The aim was a density of 5.72 g/cm³ for MgZn3O4 (Cmc2_1), within 0.04 g/cm³, by varying the share of Zn replaced by Cd. Calculations used r2SCAN in VASP. Only 0, 16.7, 66.7, 83.3 and 100 % are available as settings for the runs.

The run at 0 % gives 4.98 g/cm³.

The first run, at one end of the range of settings, gave a value below the target. All remaining settings lay on one side of it. We therefore ran 16.7 % next, which gave 5.17 g/cm³.

A straight line through the last two runs points to about 65 %. The run at 66.7 %, the nearest setting, gives 5.62 g/cm³.

The linear estimate is 78 %. The nearest setting we can use is 83.3 %. It gives 5.73 g/cm³.

The search stops here, since the result matches 5.72 g/cm³ within the tolerance.

The following table gives every run, in the order in which it was carried out.

| share replaced (%) | density (g/cm³) |
|---|---|
| 0 | 4.98 |
| 16.7 | 5.17 |
| 66.7 | 5.62 |
| 83.3 | 5.73 |